## Finding the pressure that gives Au4SnPbP4 (Amm2) the wanted volume per atom

For Au4SnPbP4 (Amm2), I'm looking for the pressure that gives a volume per atom of 20.626 Å³ ± 0.040 Å³, using PET-MAD-S 1.6 in UPET 0.3.1. The runs are limited to the following settings: 0, 1, 2 and 4 GPa.

The first calculation, at 0 GPa, gives 20.882 Å³.

Pressure lowers the volume per atom. Given that the value is too high, 2 GPa is the sensible next setting, and it gives 20.420 Å³.

A linear estimate gives about 1.1 GPa. The closest available setting is 1 GPa, with 20.642 Å³.

Close enough to the target of 20.626 Å³. Done after three runs.